### The share of Se replaced by S at which Bi2Se3 (R-3m) reaches the wanted mean nearest-neighbour distance

To find the share of Se replaced by S at which Bi2Se3 (R-3m) has a mean nearest-neighbour distance of 2.8897 Å (within 0.0060 Å), I did a series of vdW-DF-C09 runs with SIESTA. The set-up only allows runs at 0, 16.7, 50, 83.3 and 100 %, so I can't check any intermediate values.

At 50 %, the starting point, the result was 2.8396 Å. Since the result is below the target and one run says nothing about the direction, I ran a second calculation at 100 %, which came to 2.8066 Å. Since the last step took the value further from the target, I switched to 0 %, on the other side, which gave 2.9288 Å. Drawing a straight line through the last two results gives about 32 % for the target. The closest setting I could use was 16.7 %, and there the result was 2.8890 Å. That falls within the tolerance, so no further runs were needed.